# Adjusting strain along [010] under uniaxial stress to reach a set uniaxial stress for HfTi3C2N2 (Pmm2)

Runs with PBEsol in VASP are used to locate the strain along [010] under uniaxial stress at which the uniaxial stress of HfTi3C2N2 (Pmm2) equals 8.790 GPa, within 2.000 GPa. The calculations can be done at -3, -1.5, +1.5 and +3 % and at no other settings.

Run 1, at -3 %, gives -20.228 GPa.

So far the value is too low. The next run uses +1.5 %, chosen because more stretching needs more tensile stress. It gives 8.034 GPa. That meets the target 8.790 GPa within tolerance. Search stopped after two runs.